Which of 9 crystals of space group P3m1 has a c-axis phonon-limited hole mobility at 300 K of 55 cm²/(V s), within 3 cm²/(V s)? I calculate the c-axis phonon-limited hole mobility at 300 K one candidate at a time with r2SCAN in VASP. Mobilities combine HSE06 bands (VASP) with GGA electron–phonon couplings (Quantum ESPRESSO). I start from the band gaps of the candidates, which earlier calculations provide:

| candidate | band gap (eV) |
|---|---|
| GaAl3N4 | 3.900 |
| ScAl3N4 | 3.377 |
| AlGaTlP3 | 0.904 |
| MgZn2SeS2 | 2.273 |
| In3AsP2 | 0.614 |
| ZrZnN2 | 2.479 |
| ZnBeTe2 | 2.140 |
| MgCdSnS3 | 0.906 |
| AlIn2P3 | 1.692 |

For crystals of space group P3m1, earlier results show band gap and c-axis phonon-limited hole mobility at 300 K mostly moving in opposite directions: a larger band gap usually means a lower c-axis phonon-limited hole mobility at 300 K. I pick candidates accordingly. My first run is for ScAl3N4. The c-axis phonon-limited hole mobility at 300 K is 45 cm²/(V s). Too low. I pick ZrZnN2, with a smaller band gap of 2.479 eV, and get 53 cm²/(V s). This crystal meets the target, which ends the search after two runs.